## Finding a target band gap for P4S5 (P2_1/m) by varying the pressure

Using PBEsol+D3(BJ) in GPAW with local orbitals, we calculate the band gap of P4S5 (P2_1/m) at several settings of the pressure, looking for the one that gives 1.896 eV within 0.010 eV. Before these calculations, the crystal structures had been relaxed with a different method, r2SCAN+D3(BJ). Runs are available at 0, 1, 2 and 3 GPa and at no other settings.

The first run, at 0 GPa, gives 2.162 eV. The value from the first run, made at the end of the range, is too high. The remaining settings all lie on one side, so 2 GPa comes next. It yields 1.970 eV. The straight line through our last two points crosses the target near 2.8 GPa. Running at 3 GPa, the closest setting, gives 1.900 eV. This is close enough: 3 GPa gives 1.900 eV, so the target of 1.896 eV is met after three runs.